### What biaxial strain in the (11-20) plane brings NiAuPdSn (P3m1) to the wanted density

We look for the biaxial strain in the (11-20) plane that brings the density of NiAuPdSn (P3m1) to 11.29 g/cm³, allowing a deviation of 0.01 g/cm³. Each run uses PBEsol in GPAW. Keep in mind that the crystal can be computed at -2.4, -1.2, 0, +1.2 and +2.4 % only.

At 0 %, the first calculation gives 11.24 g/cm³. It is known that stretching a crystal usually lowers its density. Since the value so far is too low, this points the search toward -2.4 %, and that setting gives 11.37 g/cm³. From a straight line through the two latest points, the target should be near -0.9 %. At -1.2 %, the nearest possible setting, we get 11.29 g/cm³. The search is therefore complete after three runs, with the result within the tolerance.

Every calculation mentioned above appears in the table below, listed in the order it was run.

```
strain (%)	density (g/cm³)
0	11.24
-2.4	11.37
-1.2	11.29
```